## Finding a crystal with a chosen elastic constant C12 among crystals of space group R3m

We have 11 crystals of space group R3m and want one whose elastic constant C12 is 91 GPa, give or take 2 GPa. We calculate the elastic constant C12 for one candidate after another with MACE-MPA-0 in MACE 0.3.16. From earlier calculations we already have the mean nearest-neighbour distance of each candidate, and we put them in a table.

```
candidate   mean nearest-neighbour distance (Å)
LiInS2                                     2.49
Zn2TeS                                     2.44
MgZn2Cd2S5                                 2.43
MgSnN2                                     2.07
GeS                                        2.56
TiCoSi2Ge2                                 2.40
GeBiSbTe4                                  3.01
GeSe                                       2.69
GeTe                                       2.84
AlAgTe2                                    2.66
Mg2ZnCdTe4                                 2.78
```

If we look at earlier results for crystals of space group R3m, a larger mean nearest-neighbour distance mostly comes with a lower elastic constant C12. We choose the next candidate with that in mind.

The first candidate is LiInS2, which gives 52 GPa. The result is below the target, so we go for a smaller mean nearest-neighbour distance. With MgSnN2, at 2.07 Å, we get 92 GPa. That matches what we want, so this crystal is our answer.